Finding the biaxial strain in the (100) plane that gives WMo3N4 (C2/m) a chosen in-plane stress

This part searches for a value of the biaxial strain in the (100) plane that brings the in-plane stress of WMo3N4 (C2/m) to 8.05 GPa. Results within 2.00 GPa count as a match. The method is PBEsol, and the program is VASP. Results can be computed for -2.4, -1.2, +1.2 and +2.4 %, but not for any other setting.

The first calculation is at -1.2 %. The result is -9.03 GPa. So far the result is too low. Since more stretching needs more tensile stress, the next setting should be +1.2 %. The run with +1.2 % gives 8.27 GPa. The result matches 8.05 GPa within the tolerance. So the search stops after two runs. Interpolation between the runs suggests that 8.05 GPa is reached exactly at about +1.17 %.